Strain along [11-20] under uniaxial stress as a control on the density of LiTaO3 (R3c)

Using PBEsol in VASP 6.6.1, we searched for the strain along [11-20] under uniaxial stress giving a density of 7.467 g/cm³ for LiTaO3 (R3c), to within 0.004 g/cm³. Runs were possible only at -1, -0.5, 0, +0.5 and +1 %.

Starting at 0 %, we obtained 7.442 g/cm³.
Because stretching a crystal usually lowers its density, and the value so far was too low, we moved to -0.5 %. It gave 7.465 g/cm³.
This met the target of 7.467 g/cm³ within the tolerance after two runs in total.